**Which of the crystals of space group Cm has the wanted maximum zone-centre phonon frequency without LO shift**

Question: which of 11 crystals of space group Cm has a maximum zone-centre phonon frequency without LO shift of 398.5 cm⁻¹, within 10.0 cm⁻¹? The maximum zone-centre phonon frequency without LO shift is calculated with PET-MAD-S 1.6 in UPET, one candidate at a time.

The table below gives the bulk modulus of every candidate. These values come from earlier calculations.

| candidate | bulk modulus (GPa) |
|---|---|
| Zr3Ti3C2N4 | 232.9 |
| Al5SbAs3P | 65.2 |
| VW2CN2 | 303.9 |
| W2MoN3 | 321.1 |
| AlInBAs3 | 76.2 |
| Hg4TeSe3 | 43.2 |
| Mg2Cd3Te4S | 40.0 |
| TaNbAsN | 216.0 |
| Si11Pb | 78.1 |
| Mg2ZnCdSe4 | 50.6 |
| Ge9C | 75.3 |

The choice follows a trend seen in earlier results for crystals of space group Cm. There, a higher bulk modulus mostly means a higher maximum zone-centre phonon frequency without LO shift.

Run 1 is Ge9C. Its maximum zone-centre phonon frequency without LO shift comes out as 602.2 cm⁻¹.

This is too high. The next candidate is Mg2Cd3Te4S, whose bulk modulus is lower, at 40.0 GPa. It gives 286.6 cm⁻¹.

By a straight line through the two latest results, the target lies near a bulk modulus of 52.5 GPa. Mg2ZnCdSe4 is closest among the rest, at 50.6 GPa, and gives 306.3 cm⁻¹.

The result is below the target. Al5SbAs3P has a higher bulk modulus (65.2 GPa) and is tried next. It gives 401.6 cm⁻¹.

That matches 398.5 cm⁻¹. Search done after four runs.